The target is a band gap of 1.215 eV ± 0.100 eV. Among 15 crystals that contain scandium, candidates are calculated one by one using PBE (Quantum ESPRESSO). The mean nearest-neighbour distance of the candidates, known from previous calculations, is listed below.

| candidate | structure | mean nearest-neighbour distance (Å) |
|---|---|---|
| Sc3InO6 | Cm | 2.055 |
| Sc3GaTe5Se | Pm | 2.755 |
| Ba3SrSc2Nb2O12 | P4mm | 2.175 |
| Mg2ScTaO6 | Pmm2 | 1.927 |
| Sc3GaN4 | Pm-3m | 2.235 |
| Sc2AlGa | Cmmm | 2.949 |
| MgSc2SiO6 | P-6m2 | 1.887 |
| ScAu2 | I4/mmm | 2.884 |
| ScCo6AsP3 | P-6m2 | 2.293 |
| Sc2Se3 | Pnma | 2.760 |
| ScAlGa2N4 | R3m | 2.126 |
| Sc4SN3 | Pm-3m | 2.353 |
| ScBr2 | fluorite | 2.947 |
| Sc3InN4 | Cmmm | 2.253 |
| Sc2SeC | P3m1 | 2.246 |

Previous results for crystals that contain scandium establish a tendency for the band gap to be smaller where the mean nearest-neighbour distance is larger. The search makes use of this. Starting with ScAu2, the band gap is 0.000 eV. The value falls short of the target. Sc4SN3, whose mean nearest-neighbour distance is smaller at 2.353 Å, is calculated next. It gives 0.000 eV. The result is too low. Next is a crystal with a smaller mean nearest-neighbour distance: Mg2ScTaO6, with 1.927 Å. It gives 2.638 eV. A straight line through the last two results places the target at a mean nearest-neighbour distance of about 2.157 Å. The closest remaining candidate is Ba3SrSc2Nb2O12 (2.175 Å), which gives 0.669 eV. Linear estimate: mean nearest-neighbour distance of about 2.106 Å. Among the remaining candidates, ScAlGa2N4 (2.126 Å) is nearest and yields 1.297 eV. The crystal therefore matches the target of 1.215 eV within tolerance, after five runs.